The effective hole mass of crystals that contain bismuth: locating a target value

Exercise: which of 11 crystals that contain bismuth has an effective hole mass of 0.89 mₑ, within 0.07 mₑ? The effective hole mass is calculated with GLLB-SC in GPAW, one candidate at a time. The structures used here come from an earlier relaxation with r2SCAN+D3(BJ). We already know the band gap of every candidate from earlier calculations. The values are as follows.

```
candidate          band gap (eV)
BiSb3Se6 (Cm)               0.45
BiSbS2I2 (Pmn2_1)           2.78
BiSb3Te6 (Pm)               0.65
BiBr3 (P6_322)              3.37
Bi4S4ICl3 (Pm)              3.00
BiSBr (Pnma)                3.38
Bi3SbTe5S (Cm)              0.70
Bi2S2ICl (Pmn2_1)           3.25
Bi2O3 (Fd-3m)               5.00
BiSbTe3 (C2/m)              0.59
BiSb2AsS6 (Cm)              1.61
```

What do earlier results tell us? For crystals that contain bismuth, the effective hole mass is mostly larger when the band gap is larger. We pick candidates with this in mind.

1. Start with BiSbS2I2. Its effective hole mass is 0.71 mₑ.
2. The result lies below the target. So we turn to Bi2S2ICl, which has a larger band gap of 3.25 eV. Its value is 1.08 mₑ.
3. A straight line through the last two results puts the target at a band gap of about 3.01 eV. Of the crystals left, Bi4S4ICl3 comes nearest, with 3.00 eV. It gives 0.86 mₑ.

The calculation for Bi4S4ICl3 gives 0.86 mₑ, within the tolerance. The answer is Bi4S4ICl3, found after three runs.